Determination of the biaxial strain in the (100) plane at which GeSiC2 (P-4m2) attains a specified longitudinal speed of sound

The biaxial strain in the (100) plane at which the longitudinal speed of sound of GeSiC2 (P-4m2) reaches 9.444 km/s, within 0.020 km/s, is sought. It is determined by calculations with PBEsol in Quantum ESPRESSO. Calculations are available only at the settings -2, -1, 0, +1 and +2 %.

Starting at 0 %, the calculation yields 9.561 km/s. The value is above the target, and the direction of change is not yet known, so −2 % is tried next. It gives 9.778 km/s. A linear estimate from the last two results places the target near +1.1 %. The closest setting available is +1 %, which yields 9.436 km/s. Agreement with the target within the tolerance is reached, and the search is closed, three runs having been made.